At which biaxial strain in the (0001) plane does the density of Zn2GeSnO6 (R3) come to 6.921 g/cm³, within 0.010 g/cm³? Rigid-ion Morse calculations in LAMMPS were used to find out. Only the settings -1.5, -0.75, 0, +0.75 and +1.5 % were available for runs.

At +0.75 %, the initial run yielded 6.733 g/cm³. It was known that stretching a crystal usually lowers its density. As the current value was too low, the search moved to 0 %, which gave 6.797 g/cm³. A linear estimate from the last two results put the target at about -1.45 %. The run was made at -1.5 %, the closest setting, and gave 6.928 g/cm³. This was within the tolerance, and the search ended after three runs.